Task: among 10 crystals that contain molybdenum, find one with a volume per atom of 17.010 Å³, within 0.200 Å³. Each candidate is calculated separately with PBE+D3(BJ) in VASP 6.6.1. Below, the known mean atomic mass of each candidate is listed:

```
candidate,structure,mean atomic mass (u)
VW2MoSe8,P-6m2,96
MoCl,R-3m,66
ReMoSe4,Cm,100
WMoSe4,C2/m,99
Ta2Mo2TeSe7,Pm,103
MoO2,P6_3/mmc,43
Mo2Se3S,P2/m,77
TaMo3Se2S6,P3m1,68
WMoTe3Se,Pm,124
HfTiMo2Te4S4,P3m1,88
```

To pick the next candidate, we use a trend seen in earlier results for crystals that contain molybdenum: a higher mean atomic mass mostly comes with a larger volume per atom. First, TaMo3Se2S6 is calculated, giving 18.229 Å³. That is too high, so the next candidate should have a lower mean atomic mass: MoCl, with 66 u. It gives 17.013 Å³. Here the search ends, since this is the crystal we wanted.